The task is to identify which of 10 sheets that contain hafnium has an ionisation energy of 5.7 eV within 0.1 eV. Candidates are calculated one after another with LDA, using Quantum ESPRESSO 7.5. The crystal structures were relaxed beforehand with PBE+D3(BJ). The following table lists the band gap of the candidates as determined in earlier calculations.

| candidate | form | band gap (eV) |
|---|---|---|
| HfPtS4 | 2 layers | 0.9 |
| HfSe2 | 2 layers | 0.4 |
| ZrHfN2Cl2 | single layer | 2.1 |
| HfNCl | 2 layers | 2.1 |
| ZrHf3Se4S4 | single layer | 0.5 |
| HfTiS4 | 2 layers | 0.2 |
| HfBrN | 3 layers | 1.8 |
| Zr3HfSe8 | 2 layers | 0.2 |
| HfSeS | 2 layers | 0.6 |
| Hf3TeSe5 | single layer | 0.3 |

Candidates were chosen with reference to earlier results for sheets that contain hafnium, which show that a larger band gap mostly goes with a higher ionisation energy. The first candidate is Hf3TeSe5, for which an ionisation energy of 5.4 eV is obtained. With the result below the target, HfPtS4 is selected next for its larger band gap of 0.9 eV. This yields 6.3 eV. The straight line through the latest two results reaches the target near a band gap of 0.5 eV. ZrHf3Se4S4, whose band gap of 0.5 eV is the closest of the remaining candidates, is calculated next and gives 6.0 eV. Since the value is too high, the search moves to a smaller band gap. For HfSe2, with 0.4 eV, 5.7 eV is obtained. This is within the tolerance of the target, 5.7 eV, and this crystal is therefore identified as the one sought. The search ended after four runs.